Among 15 films with (001) faces, I search for a surface energy of 0.765 J/m² within 0.100 J/m², using PET-OMat-S in UPET for one candidate after another. The mean nearest-neighbour distance of each candidate is known from earlier calculations and is listed below.

\begin{tabular}{lrrr}
\hline
candidate & crystal structure & film & mean nearest-neighbour distance (Å) \\
\hline
Co2Ni3(001) & Immm & 12.2 Å & 2.4151 \\
MoSi2(001) & I4/mmm & 11.8 Å & 2.5579 \\
In(001) & I4/mmm & 11.2 Å & 3.3594 \\
CdNiSb4(001) & P2\_1/c & 13.3 Å & 2.6719 \\
LaTiGe2(001) & Cmcm & 10.4 Å & 2.7375 \\
Ti2VC3(001) & Immm & 9.0 Å & 2.0556 \\
Fe4B3(001) & C2/c & 7.5 Å & 1.9285 \\
Ni2Cu3(001) & Immm & 12.7 Å & 2.4512 \\
NbPS(001) & Immm & 5.9 Å & 2.4687 \\
PtRuSiGe(001) & P2\_1 & 9.9 Å & 2.3971 \\
IrSn4(001) & Ccce & 6.3 Å & 2.6468 \\
MnS2(001) & Pa-3 & 8.3 Å & 2.2462 \\
HfSi(001) & Pnma & 12.9 Å & 2.5716 \\
TiSi(001) & Pnma & 12.4 Å & 2.4749 \\
AlAg(001) & I4\_1/amd & 10.5 Å & 2.8659 \\
\hline
\end{tabular}

For films with (001) faces, a larger mean nearest-neighbour distance has mostly gone with a lower surface energy in earlier results, and this guided my choice. CdNiSb4(001) comes first, and its surface energy is 0.290 J/m². The result is too low. I move to a smaller mean nearest-neighbour distance and try TiSi(001) (2.4749 Å), which gives 2.310 J/m². A linear estimate gives a mean nearest-neighbour distance of about 2.6256 Å. The nearest remaining candidate is IrSn4(001) with 2.6468 Å, and its result is 0.758 J/m². This is the crystal I was looking for.